Finding a crystal with a given mean nearest-neighbour distance among crystals of three elements

The task: among 14 crystals of three elements, find one with a mean nearest-neighbour distance of 2.4671 Å, give or take 0.0200 Å. Each candidate is calculated separately with PET-OMat-S, using UPET 0.3.1. Each candidate's mean atomic mass is known in advance and listed here.

| candidate | mean atomic mass (u) |
|---|---|
| Zr2Nb4C3 (P-3m1) | 65.57 |
| ZnIn2Te4 (I-42m) | 115.06 |
| KCaF3 (cubic perovskite) | 27.23 |
| In3Pd3Sn2 (R3m) | 112.64 |
| YTlS2 (R-3m) | 89.35 |
| Ni6SbTe2 (I4mm) | 81.01 |
| HfRuSi (P-62m) | 102.55 |
| ScInCu2 (Heusler) | 71.72 |
| Co3Ni3Cu2 (Pmm2) | 60.00 |
| RuPbP2 (R3m) | 92.55 |
| Mo4As3P (C2) | 79.94 |
| Al2GaP3 (Cmcm) | 36.10 |
| RuPbO3 (R3m) | 71.25 |
| LiGaSe2 (I-42d) | 58.65 |

Earlier results for crystals of three elements show that those with a higher mean atomic mass mostly have a larger mean nearest-neighbour distance. We use this to guide the choice. Our first calculation is for In3Pd3Sn2, and it gives a mean nearest-neighbour distance of 2.8151 Å. Since the result exceeds the target, the next candidate has a lower mean atomic mass. This is ScInCu2 (71.72 u), which gives 2.7751 Å. Too high a result points to a lower mean atomic mass, and Al2GaP3, at 36.10 u, is calculated next, yielding 2.3691 Å. Being below the target, the result points to a higher mean atomic mass. For LiGaSe2 (mean atomic mass 58.65 u), the calculation gave 2.4750 Å. That meets the target: LiGaSe2 gives 2.4750 Å, close enough to 2.4671 Å. The search took four runs.